The question is at which strain along [100] under uniaxial stress the volume per atom of Ba2SnPbO6 (P4/mmm) reaches 15.50 Å³, within 0.01 Å³. Calculations with MACE-MPA-0 in MACE answer it. The permitted settings are -1.5, -0.75, 0, +0.75 and +1.5 %. Runs at other settings are not possible.

Run one is at 0 %. It gives 15.55 Å³. It is known that stretching a crystal usually gives it more volume. The value reached so far is too high. The next run therefore uses -1.5 %. Its result is 15.45 Å³. A straight line through the last two runs reaches the target at about -0.75 %. The nearest available setting is -0.75 %. It gives 15.50 Å³. The result matches the target of 15.50 Å³ within the tolerance. The search stops after three runs.